Selection of a crystal by band gap from crystals of three elements

Target: a band gap of 6.5 eV, within 0.2 eV. Candidates: 10 crystals of three elements. Method: HSE06 in VASP 6.6.1, one candidate per run. Structural relaxation was done in advance, with PBEsol.

For each candidate, the mean atomic mass is known in advance. The table lists it.

| candidate | mean atomic mass (u) |
|---|---|
| MgCoF4 (Cmmm) | 26.54 |
| Zn3SeS2 (P3m1) | 56.54 |
| BaSr3O4 (Pm-3m) | 58.02 |
| Si2N2O (Cmc2_1) | 20.04 |
| Mg8SiGe3 (Pm-3m) | 36.70 |
| HfGeO4 (I-4m2) | 52.52 |
| Hg4Se3S (Pm-3m) | 133.92 |
| YTi3N (Pm-3m) | 49.30 |
| Ga3AlN4 (P3m1) | 36.52 |
| CdHgS2 (P-4m2) | 94.28 |

Earlier results for crystals of three elements show that those with a higher mean atomic mass mostly have a smaller band gap. This guides the choice of candidates.

The search starts with Hg4Se3S, which gives 0.0 eV.

Too low. A crystal with a lower mean atomic mass is chosen, Mg8SiGe3 (36.70 u), and gives 0.5 eV.

Below target, so the next candidate is Si2N2O, with a lower mean atomic mass of 20.04 u. It gives 6.6 eV.

This matches 6.5 eV within the tolerance. The search ends here.